Which of 11 crystals of space group Amm2 has a Debye temperature of 524.3 K, within 20.0 K? Debye temperature is calculated for one candidate at a time with r2SCAN in VASP 6.6.1. The table lists the volume per atom of every candidate, taken from earlier calculations.

| candidate | volume per atom (Å³) |
|---|---|
| Si7Sn | 21.73 |
| ZrTiAl4O10 | 10.64 |
| Ga4As3P | 22.08 |
| AlB3As4 | 16.05 |
| In4As3P | 27.78 |
| Cd4Te3Se | 33.61 |
| Si3Ge5 | 22.90 |
| Al4As3P | 22.24 |
| Si5Sn3 | 25.11 |
| HfPN3 | 14.14 |
| AlB3N4 | 7.04 |

In earlier results for crystals of space group Amm2, volume per atom and Debye temperature mostly move in opposite directions: a larger volume per atom means a lower Debye temperature. This informs which candidate is tried.

1. The first candidate is AlB3N4. Its Debye temperature is 1394.5 K.
2. Since the value is above the target, Si5Sn3 is chosen for its larger volume per atom (25.11 Å³). Result: 365.6 K.
3. Linear estimate from the last two results: volume per atom ≈ 22.32 Å³. Nearest remaining candidate: Al4As3P (22.24 Å³), result 437.0 K.
4. A straight line through the last two results puts the target at a volume per atom of about 18.73 Å³. Of the candidates left, AlB3As4 comes nearest, at 16.05 Å³, and it gives 564.8 K.
5. Above target. A candidate with a larger volume per atom is taken: Si7Sn, volume per atom = 21.73 Å³, giving 526.8 K.

This crystal fits the search, which ends after five runs.